Volume per atom of Na2TaBiO6 (P4/mmm) as a function of strain along [100] under uniaxial stress

This record follows a search for the strain along [100] under uniaxial stress that brings the volume per atom of Na2TaBiO6 (P4/mmm) to 13.39 Å³, within 0.02 Å³. All runs used PBE in VASP. Calculations are available only at the following settings: -2, -1, 0, +1 and +2 %.

The first run, at 0 %, gives 13.61 Å³.

At this point the result is too high. It is known that stretching a crystal usually gives it more volume. The search therefore continues with -1 %, and the value becomes 13.50 Å³.

A straight line through the last two runs reaches the target at about -2.0 %. The nearest setting available is -2 %, which gives 13.38 Å³.

The result lies within the tolerance, and no further runs are needed.

The table below lists every run described above, in the order in which it was made.

```
strain (%),volume per atom (Å³)
0,13.61
-1,13.50
-2,13.38
```